**Setting the volume per atom of Ga3InAs2N2 (Pm) by adjusting the pressure**

We want the pressure at which Ga3InAs2N2 (Pm) has a volume per atom of 16.1 Å³, give or take 0.1 Å³, and find it with SevenNet-l3i5 in SevenNet 0.13.0. The runs are restricted to 0, 4, 8 and 12 GPa. No other settings can be used.

The search begins with a run at 0 GPa, giving 18.5 Å³. The value so far is too high. Since pressure lowers the volume per atom, the next run moves to 8 GPa, which gives 16.8 Å³.

From a straight line through the last two runs, the target should lie near 11.3 GPa. A run at 12 GPa, the nearest setting on offer, gives 16.1 Å³. The result lies within the tolerance, which ends the search after three runs.